Among 15 crystals of three elements, we look for one with a Debye temperature of 470.8 K within 20.0 K. The Debye temperature is calculated for one candidate at a time with revPBE in SIESTA. The table below gives the mean nearest-neighbour distance of each candidate. All values come from earlier calculations.

| candidate | mean nearest-neighbour distance (Å) |
|---|---|
| Co2NiS4 (C2/m) | 2.2709 |
| HfGeO4 (Cmmm) | 1.9863 |
| TiTaC2 (P4/mmm) | 2.2111 |
| Al3SbAs2 (Imm2) | 2.5396 |
| YAlN2 (P3m1) | 2.0033 |
| RuMoN2 (P-3m1) | 2.1723 |
| CaAg2O2 (C2/c) | 2.1519 |
| CrWO6 (P4/mmm) | 1.8543 |
| BaZrO3 (cubic perovskite) | 2.3018 |
| ScInO3 (cubic perovskite) | 2.2134 |
| Pb2SeS (P3m1) | 3.0026 |
| AlMoN2 (P-3m1) | 2.0784 |
| InBN2 (P-4m2) | 1.8058 |
| YIn2N3 (P-3m1) | 2.4067 |
| CsNaF2 (R-3m) | 2.6749 |

Earlier results are available for crystals of three elements. They show that the Debye temperature mostly falls as the mean nearest-neighbour distance rises, so a larger mean nearest-neighbour distance points to a lower Debye temperature. This guides the selection.

The search starts with Pb2SeS, which gives 170.9 K.

Too low a result calls for a smaller mean nearest-neighbour distance. The candidate Al3SbAs2, at 2.5396 Å, gives 345.6 K.

A linear estimate from the last two results places the target near a mean nearest-neighbour distance of 2.2078 Å. The closest remaining candidate is TiTaC2, at 2.2111 Å, which gives 700.4 K.

A linear estimate gives a mean nearest-neighbour distance of about 2.4237 Å. Among the remaining candidates, YIn2N3 comes closest at 2.4067 Å. It gives 464.5 K.

This value is within the tolerance. The search ends with this crystal, after four runs.